**Adjusting pressure to reach a target minimum direct gap for AlBAs2 (P-4m2)**

At which pressure does the minimum direct gap of AlBAs2 (P-4m2) equal 1.293 eV, within 0.005 eV? HSE06@PBE calculations in GPAW 26.7.0 are used to answer this. The crystal structures had been relaxed with PBEsol before these calculations. Runs are available at 0, 2, 4 and 6 GPa and at no intermediate or further settings.

Starting at 0 GPa, the calculated value is 1.399 eV.

The first run used a setting at one end of the available range, and the result was too high. Only settings on one side are therefore left, and 4 GPa was run next. It gave 1.328 eV.

Drawing a straight line through the last two points puts the target near 6.0 GPa. The run at 6 GPa, the nearest available setting, gives 1.296 eV.

The result is within the tolerance, which ends the search. In total, three runs were needed.

The table below lists all runs described above in the order in which they were carried out.

| pressure (GPa) | minimum direct gap (eV) |
|---|---|
| 0 | 1.399 |
| 4 | 1.328 |
| 6 | 1.296 |